Calculations with HSE06 in the unnamed code are used to answer one question: at which thickness of a film with (100) faces does Sr5TeSe4 (I4/m) reach a mean nearest-neighbour distance of 3.077 Å, within 0.003 Å? Only a fixed set of settings can be run: 5, 9.9, 14.9 and 19.9 Å.

Our first run is at 14.9 Å. It yields 3.069 Å. We are below the target so far. To learn which way to go, we calculate at 5 Å as well, which gives 3.009 Å.

The last step went the wrong way. The next run is on the other side, at 19.9 Å, and gives 3.077 Å. This meets the target of 3.077 Å within the tolerance. The search took three runs.